Finding the share of Si replaced by Al that gives CoSi (P2_13) a chosen lattice parameter a

The aim is to find the share of Si replaced by Al at which CoSi (P2_13) has a lattice parameter a of 4.3779 Å, to within 0.0080 Å. Each trial setting is calculated with r2SCAN using the unnamed plane-wave code. Runs are available at 0, 37.5, 50, 75 and 100 % and at no other settings.

The search opens with a run at 50 %, which gives 4.4767 Å.

The value lies above the target. One point does not show the direction of change, so we try 0 % next and get 4.3830 Å. The result is close enough to the target of 4.3779 Å, and no further runs are needed.